This work finds, by PBE calculations with GPAW 26.7.0, the pressure for which the band gap of Sc2AlIn3N6 (P1) equals 1.672 eV to within 0.009 eV. Within this study, simulations are restricted to 0, 2.5, 5 and 7.5 GPa.

We start at 7.5 GPa and obtain 1.845 eV. Starting from the outermost setting produced a result that was too high. This leaves one side of the range, and 2.5 GPa is tried next, giving 1.730 eV. From a straight line through the two latest results, the target lies near 0.0 GPa. We use 0 GPa, the closest setting, and obtain 1.673 eV. Agreement with the target of 1.672 eV is within the tolerance, which concludes the search after three runs.